# A target formation energy among crystals of space group R3

The question is which of 13 crystals of space group R3 has a formation energy of −1.439 eV/atom, to within 0.090 eV/atom. Candidates are calculated one after the other with PBEsol in VASP 6.6.1.

The mean nearest-neighbour distance of every candidate is known from earlier calculations. The following table collects these values.

| candidate | mean nearest-neighbour distance (Å) |
|---|---|
| GaIn2BiO6 | 2.076 |
| Co3IrSi3Ge | 2.344 |
| GdAlGa2O6 | 1.946 |
| Na2TiMoO6 | 1.944 |
| TiCuSn2O6 | 1.988 |
| Mg2SiGeO6 | 1.853 |
| ScAl3O6 | 1.888 |
| GaInBi2O6 | 2.098 |
| Pd4Se5S3 | 2.363 |
| Os4Si3Ge | 2.393 |
| ZrTiCd2O6 | 2.029 |
| VBe2BO6 | 1.509 |
| Pd4Sb4Te3Se | 2.673 |

In crystals of space group R3, the formation energy has mostly increased with the mean nearest-neighbour distance in earlier results. The search relies on this tendency when choosing candidates.

First, Na2TiMoO6 is examined. Its formation energy is −2.399 eV/atom. Too low a value calls for a larger mean nearest-neighbour distance. The candidate Co3IrSi3Ge, with 2.344 Å, is calculated next and gives −0.585 eV/atom. Drawing a straight line through the two latest results gives a mean nearest-neighbour distance of roughly 2.156 Å. Among those left, GaInBi2O6 lies nearest, at 2.098 Å. It yields −1.433 eV/atom. This is the crystal that was looked for. No further candidate needs to be examined.